The aim was a volume per atom of 20.498 Å³ for FeNiBi2 (Cmmm), within 0.007 Å³, by varying the strain along [100] under uniaxial stress. Calculations used MACE-MPA-0 in MACE 0.3.16. Only -2.4, -1.2, 0, +1.2 and +2.4 % are available as settings for the runs.

The run at 0 % gives 20.412 Å³.

It is known that stretching a crystal usually gives it more volume. The result so far was too low, so the next setting was +2.4 %. This gave 20.494 Å³.

The target was 20.498 Å³, and this result is within the tolerance. The search ended after two runs.